### Finding the shear strain between [100] and [001] that gives RuO2 (rutile) the right extinction coefficient at 589 nm

To settle which shear strain between [100] and [001] yields an extinction coefficient at 589 nm of 1.23 for RuO2 (rutile), within 0.01, a series of OFR2 calculations was run in VASP. Runs are available at 0, +2.25, +4.5 and +6.75 % and at no other settings.

To begin with, a run at 0 % gives 1.36. The search began at the edge of the range, where the result turned out too high. That narrowed the options to settings on one side only, and the following run, with +2.25 %, gives 1.34. That moved in the right direction without quite getting there, and a run further on at +4.5 % gives 1.31. Since the last step was on course but too small, the next run is placed further along, at +6.75 %, and yields 1.24. With that, the target of 1.23 is met within the tolerance, and four runs turned out to be enough.